### Finding the pressure that gives Ni (fcc) a set density of states near the Fermi level

Goal: a density of states near the Fermi level of 1.597 states/eV per atom ± 0.005 states/eV per atom for Ni (fcc), by varying the pressure. Calculations: PBEsol, SIESTA. Runs are possible only at 0, 3, 6 and 12 GPa.

A first run at 0 GPa yields 1.660 states/eV per atom. Since the first run, at an end setting, already gave a value that is too high, only one side is left. Next: 3 GPa, giving 1.629 states/eV per atom. Drawing a straight line through the last two results gives roughly 6.1 GPa. The closest setting, 6 GPa, yields 1.594 states/eV per atom. This matches 1.597 states/eV per atom within the tolerance. The search ends after three runs.

The runs are listed below in the order in which they were made.

| pressure (GPa) | DOS within 0.2 eV of the Fermi level (states/eV per atom) |
|---|---|
| 0 | 1.660 |
| 3 | 1.629 |
| 6 | 1.594 |